Finding the thickness of a film with (110) faces that gives MgCdSe2 (I-42d) a desired band gap

Calculations with PBEsol in GPAW 26.7.0 are used to determine the thickness of a film with (110) faces at which MgCdSe2 (I-42d) reaches a band gap of 2.05 eV, allowing a deviation of 0.03 eV. Calculations are available only at 4.2, 8.5, 12.7 and 17 Å, so the answer can be given only in terms of these settings.

A first calculation at 17 Å gives a value of 1.77 eV. With the first run at one end of the range producing a value that was too low, only settings lying on one side were left to examine. Of these, 12.7 Å came next, and the result was 1.86 eV. Since the step moved towards the target but did not reach it, the next run goes further in the same direction, to 4.2 Å, and returns 2.43 eV. The target therefore lies between the results at 4.2 Å and 12.7 Å, so the next run is made at 8.5 Å, between the two, and gives 2.03 eV. With this value inside the tolerance, the search is complete, having taken four runs in total.

All of the calculations mentioned in this section are gathered in the following table, which preserves the order in which they were made.

```
thickness (Å)	band gap (eV)
17	1.77
12.7	1.86
4.2	2.43
8.5	2.03
```